Which of 12 crystals that contain gadolinium has a Debye temperature of 221 K, within 5 K? To answer this, we calculate the Debye temperature of one candidate after another with PBEsol in VASP 6.6.1. Each candidate's mean atomic mass is known already, and the table below lists it.

```
candidate     structure  mean atomic mass (u)
GdAs          rock salt                116.09
GdNiBi     half-Heusler                141.64
GdPt3        Cu3Au type                185.62
Gd2O3             P-4m2                 72.50
GdY2N3            P-3m1                 62.85
GdAuSn     half-Heusler                157.64
GdSb          rock salt                139.50
GdZn          CsCl type                111.31
Gd2O3             P-3m1                 72.50
GdS           rock salt                 94.66
GdP           rock salt                 94.11
GdNiSb     half-Heusler                112.57
```

Among crystals that contain gadolinium, a higher mean atomic mass has mostly gone together with a lower Debye temperature in earlier results. We use this tendency to choose among the candidates.

We begin with GdS, for which the calculation gives 322 K.

The result exceeds the target. We therefore turn to GdSb, whose mean atomic mass is higher at 139.50 u, and obtain 227 K.

A linear estimate from the last two results places the target near a mean atomic mass of 142.33 u. The closest remaining candidate is GdNiBi, with 141.64 u. It yields 261 K.

The result for GdNiBi does not follow the expected tendency, moving away from the target. We conclude that the mean atomic mass is not all that counts and carry on. As the result is too high, we proceed to GdAuSn, whose mean atomic mass of 157.64 u is higher. The calculation gives 225 K.

This meets the requirement, and the search is complete after four runs.